The search for a specified minimum direct gap among crystals that contain gallium

The task is to find, among 11 crystals that contain gallium, a crystal whose minimum direct gap is 2.270 eV, with a tolerance of 0.060 eV. Each candidate is calculated in turn using HSE06 in PySCF 2.15.1. The calculations use structures that had previously been relaxed with PBEsol. As a guide, the table below shows the mean atomic mass of each candidate, known beforehand.

| candidate | mean atomic mass (u) |
|---|---|
| ScGaP2 (P3m1) | 44.16 |
| GaAlP2 (P3m1) | 39.66 |
| AlGaIn2N4 (Pm) | 47.80 |
| GaInP2 (P-4m2) | 61.62 |
| AlGaInSb3 (P3m1) | 96.13 |
| AlGa3AsP3 (P3m1) | 50.50 |
| Al2GaBSb4 (Pmm2) | 77.69 |
| Al2GaInP4 (P3m1) | 45.30 |
| Ga4Sb2AsP (Pm) | 78.54 |
| Ga3As2P (P3m1) | 65.00 |
| GaAlP2 (P-4m2) | 39.66 |

The choice is guided by earlier results for crystals that contain gallium, in which those with a higher mean atomic mass mostly have a smaller minimum direct gap.

We start with Ga3As2P. Its minimum direct gap is 1.546 eV. Since the value falls short of the target, the next candidate should have a lower mean atomic mass. This is Al2GaInP4, at 45.30 u, which yields 1.939 eV. That is too low, so the next candidate is a crystal with a lower mean atomic mass: GaAlP2 (P3m1), whose mean atomic mass is 39.66 u. It gives 2.434 eV. As the result lies above the target, the next choice is ScGaP2, with a higher mean atomic mass of 44.16 u. It gives 2.268 eV. The result fits the target, so this is the crystal in question. In all, four runs were made.